I looked for the biaxial strain in the (0001) plane at which the volume per atom of WSe2 (P6_3/mmc) comes to 19.908 Å³, within 0.060 Å³, using PBE+D3(BJ) in VASP 6.6.1. Runs are possible only at -2, -1, 0, +1 and +2 %.

I started at +1 %, which gives 20.191 Å³.

The value so far is too high. Since stretching a crystal usually gives it more volume, the next run was 0 %, which gave 19.868 Å³.

So the setting is 0 %: it gives 19.868 Å³, close enough to 19.908 Å³.